**Worked example: tuning the mean nearest-neighbour distance of CrMoCN (P-6m2) through the pressure**

Suppose we need CrMoCN (P-6m2) with a mean nearest-neighbour distance of 2.0495 Å, within 0.0007 Å. Which pressure achieves this? Calculations with PBEsol in the unnamed plane-wave code will tell. Calculations are available only at the following settings: 0, 2, 4 and 8 GPa.

Starting at 0 GPa, the calculation yields 2.0567 Å. The value so far is too high. Because pressure usually brings the atoms closer together, the next setting should lie on the side this indicates, so we try 2 GPa. It gives 2.0530 Å. From a linear estimate based on the last two results, the target lies near 3.9 GPa. At 4 GPa, the closest setting, the result is 2.0494 Å. That value lies close enough to the target of 2.0495 Å, and the search stops after three runs.

Gathered in one place, the runs of this exercise are listed below in the sequence in which they were made.

| pressure (GPa) | mean nearest-neighbour distance (Å) |
|---|---|
| 0 | 2.0567 |
| 2 | 2.0530 |
| 4 | 2.0494 |